## Crystals of space group P-6m2 with a chosen shear modulus

Using VASP with PBE, the shear modulus is calculated for one of 11 crystals of space group P-6m2 after another, until one comes within 2.0 GPa of 53.8 GPa. Earlier calculations already give the mean nearest-neighbour distance for every candidate, as listed here.

```
candidate  mean nearest-neighbour distance (Å)
InAg3                                     2.94
Cs3BrCl2                                  3.57
Y2Te2O                                    2.74
Sc3AlN4                                   2.11
ScGaIn2O6                                 2.06
Sr2TlAsI2                                 3.35
Y2Te2Se                                   2.95
Ni2SeS                                    2.43
Y2Te2S                                    2.91
Sc2InCuO4                                 2.04
Sc4GaIn                                   2.92
```

In earlier results for crystals of space group P-6m2, the ones with a larger mean nearest-neighbour distance mostly had a lower shear modulus. This serves as a guide for the search.

The search starts with Sc4GaIn, which gives 38.4 GPa.

To bring the value up, a crystal with a smaller mean nearest-neighbour distance is needed. Ni2SeS, with a mean nearest-neighbour distance of 2.43 Å, gives 12.5 GPa.

Against the rule of thumb, Ni2SeS ends up further from the target. Clearly the mean nearest-neighbour distance is not the only thing that matters here, so the search continues. To bring the value up, a crystal with a smaller mean nearest-neighbour distance is needed. Sc2InCuO4, with a mean nearest-neighbour distance of 2.04 Å, gives 52.6 GPa.

That is close enough to 53.8 GPa, which makes this the crystal the search was after.